Here the task is to find, among 9 point defects in crystals that contain sulfur, a crystal whose substitution energy is −0.9 eV, with a tolerance of 0.1 eV. Each candidate is calculated separately with PBE+D3, running CP2K.

Here is the distance to the site's neighbours of each candidate, as found in earlier calculations.

| candidate | crystal structure | defect | mean distance to neighbours (Å) |
|---|---|---|---|
| Sn4Te3Se2S3 | Pm | Cl-doped, cell of 24 atoms | 2.8850 |
| GaInS2 | R3m | Sn-doped, cell of 28 atoms | 2.7212 |
| Sb2Te2S | P1 | Bi-doped, cell of 30 atoms | 2.8403 |
| Cd2SeS | R-3m | Cl-doped, cell of 28 atoms | 2.9087 |
| Sb2S3 | R-3m | As-doped, −0.5% biaxial strain in the (0001) plane, cell of 35 atoms | 2.8590 |
| CuBS2 | I-42d | Ge-doped, cell of 32 atoms | 2.3585 |
| Ge2Se3S | P3m1 | P-doped, cell of 24 atoms | 2.4454 |
| Sn2TeS3 | R-3m | P-doped, cell of 24 atoms | 2.6199 |
| Sn2TeSeS2 | P3m1 | Sb-doped, −0.75% biaxial strain in the (0001) plane, cell of 24 atoms | 2.8767 |

Earlier results tell me that, for point defects in crystals that contain sulfur, the substitution energy mostly goes down when the distance to the site's neighbours goes up. This guides which candidate I try next. The first candidate is As-doped Sb2S3. It gives 1.2 eV. The result is too high. The next candidate should have a larger distance to the site's neighbours, so I take Cl-doped Cd2SeS, with 2.9087 Å, and obtain −0.9 eV. This is close enough to the target of −0.9 eV, so I stop here with this crystal after two runs.